# Searching point defects in crystals that contain carbon for a given change in volume per atom

The task is to find, among 8 point defects in crystals that contain carbon, one with a change in volume per atom of 1.5 %, within 0.3 %. Candidates are calculated one by one with AM05 in Quantum ESPRESSO.

Below is the distance to the site's neighbours for each candidate, taken from earlier calculations.

```
candidate   crystal structure    defect  mean distance to neighbours (Å)
Ti2C                    Fd-3m     25% S                             2.28
ZrNb3Si2C6               P3m1   16.7% N                             1.79
TaNbC2                  P-6m2     25% O                             2.16
Zr6CN5                  P-3m1     20% S                             2.64
TaMo2C3                 P-6m2   16.7% S                             2.47
Si4Ge3C                 P-43m    25% Al                             2.04
Nb6C5                    C2/m     20% O                             2.28
GeSn3C2                P6_3mc  16.7% Ga                             2.15
```

Earlier data on point defects in crystals that contain carbon help here. Those with a larger distance to the site's neighbours tend to have a larger change in volume per atom. So the distance to the site's neighbours points to the next candidate.

The search begins with Ti2C with 25% S, whose change in volume per atom is 6.1 %. Since the result is too high, the next candidate has a smaller distance to the site's neighbours. This is Si4Ge3C with 25% Al, with 2.04 Å. Its result: 1.4 %. The tolerance is met, so this is the crystal we wanted.